Which of 14 crystals that contain bismuth has a minimum direct gap of 4.657 eV, within 0.100 eV? We calculate the minimum direct gap for one candidate at a time, with HSE06@PBE in GPAW 26.7.0. All structures are first relaxed with PBE. Only then do we compute the values.

The mean atomic mass of every candidate is already known. The table lists it.

```
candidate,structure,mean atomic mass (u)
LiBeBi,P4/nmm,75.0
KYTaBiO6,P4mm,61.4
Li2BiAsF12,P-1,32.9
CsZr2BiO6,P4/mmm,62.0
BiSbS3,Cc,85.4
TaSn2BiO6,Fm-3m,72.3
KTaAlBiO6,P4mm,55.2
YAl2BiO6,I-42m,44.8
Sr6BiAsN2,Fm-3m,83.8
LiBiSe2,R-3m,93.5
YAl2BiO6,R32,44.8
AlBiO3,R3c,56.8
AlBiO3,I4/mcm,56.8
BiSbAs2O10,P-1,45.8
```

Among crystals that contain bismuth, a higher mean atomic mass mostly goes with a smaller minimum direct gap, as earlier results show. This guides our next pick.

First we calculate BiSbS3. We get 2.256 eV. The value falls short. We choose KTaAlBiO6, whose mean atomic mass of 55.2 u is lower. The calculation yields 4.645 eV. So this crystal is the one we want. The search ends.